### Search for a target minimum direct gap among crystals with the wurtzite structure

The aim is to find which of 10 crystals with the wurtzite structure has a minimum direct gap of 1.6 eV, within 0.2 eV. The minimum direct gap is calculated for one candidate at a time with rev-vdW-DF2 in Quantum ESPRESSO. Earlier calculations provide the volume per atom for all candidates, as listed below.

```
candidate  volume per atom (Å³)
BeS                        14.4
GeTe                       34.1
SnSe                       34.0
BP                         11.7
SnO                        20.2
PbO                        21.7
GaAs                       23.0
GeSe                       28.4
BN                          5.9
BeSe                       17.2
```

Earlier results for crystals with the wurtzite structure show that those with a larger volume per atom mostly have a smaller minimum direct gap. This was used to guide the choice.

The first calculation is for SnSe and gives 0.7 eV. The value is below the target, and GaAs, with a smaller volume per atom of 23.0 Å³, is tried next. It gives 0.2 eV. The rule of thumb fails for GaAs, whose result is further from the target. So the volume per atom is not the only relevant quantity. Because the result is too low, BeSe is calculated next, as its volume per atom of 17.2 Å³ is smaller. It gives 4.0 eV. A straight line through the last two results puts the target at a volume per atom of about 20.9 Å³. Of the candidates left, SnO comes nearest, with 20.2 Å³, and it gives 1.5 eV. This crystal is therefore the one that was looked for.